**Dependence of the minimum optical phonon frequency of Si2N2O (Cmc2_1) on strain along [010] under uniaxial stress**

We sought the strain along [010] under uniaxial stress at which the minimum optical phonon frequency of Si2N2O (Cmc2_1) reaches 173.3 cm⁻¹, within 0.7 cm⁻¹, using PBE calculations in VASP. The accessible settings are restricted to 0, +1, +2 and +3 %.

At 0 %, the first calculation gave 174.9 cm⁻¹.

The search began at an extreme setting. That run gave a value above the target. All remaining candidates therefore lie on one side. The next run, at +1 %, gives 171.3 cm⁻¹. The search ends without a suitable setting. The neighbouring settings 0 % and +1 % bracket the target of 173.3 cm⁻¹. Both results lie outside the tolerance. The nearer result is 174.9 cm⁻¹, obtained at 0 %. Linear interpolation places the target at about +0.4 %.